### Screening crystals that contain niobium for a given Young's modulus

This section identifies which of 10 crystals that contain niobium reaches a Young's modulus of 409 GPa to within 10 GPa. Each candidate is calculated in turn with PET-MAD-S 1.6 in UPET.

The formation energy of each candidate is known from earlier calculations and is listed below.

```
candidate	formation energy (eV/atom)
Ta2NbN3 (P-6m2)	-1.36
TaNb5N6 (C2/m)	-1.17
TiNbMo2 (Heusler)	-0.09
NbWSi4 (C2/m)	-0.38
NbVMoSi6 (P2)	-0.46
Nb6AlPb (Pm-3)	-0.11
HfTi2NbN4 (P4mm)	-1.75
NbPtMo2 (P4_2/mmc)	-0.23
NbAlRu (Amm2)	-0.41
NbWSiC (Pmm2)	-0.12
```

Earlier results for crystals that contain niobium show that those with a higher formation energy mostly have a lower Young's modulus. This guides the choice of candidates.

We start with NbPtMo2, which gives 184 GPa.

This is below the target, so a crystal with a lower formation energy is next: Ta2NbN3, with -1.36 eV/atom. It gives 523 GPa.

Drawing a straight line through the last two points gives a formation energy of about -0.98 eV/atom for the target. TaNb5N6, with -1.17 eV/atom, is the nearest of those left and gives 296 GPa.

The results indicate that the wanted crystal should have a formation energy between -1.36 eV/atom and -1.17 eV/atom, in line with the rule used to select candidates. None of the candidates not yet computed lies in this range. The closest value obtained was 296 GPa, for TaNb5N6, with 409 GPa as the target. The search comprised three runs in total.